Setting the biaxial strain in the (100) plane to reach a wanted density of states near the Fermi level for WMoN2 (Pmc2_1)

Let us find the biaxial strain in the (100) plane at which WMoN2 (Pmc2_1) reaches a density of states near the Fermi level of 0.399 states/eV per atom, to within 0.007 states/eV per atom. We try settings one at a time, calculating each with CP2K 2026.2 at the PBE level. Keep in mind that the geometries come from an earlier relaxation with r2SCAN. Keep in mind that results can be obtained for -3, -1.5, 0, +1.5 and +3 % only, so those are the settings we can check.

At 0 %, the first calculation gives 0.378 states/eV per atom. The value is below the target, but a single run does not show the direction. A second run at -1.5 % gives 0.360 states/eV per atom. From the last two results, a straight line suggests about +1.8 %. So we try +1.5 %, the nearest available setting. The result is 0.413 states/eV per atom. The target of 0.399 states/eV per atom lies between the results for 0 % and +1.5 %, which are neighbours among the available settings, but neither result is within the tolerance. The closest is +1.5 %, with 0.413 states/eV per atom. A straight line between the two results would reach the target at about +0.9 %.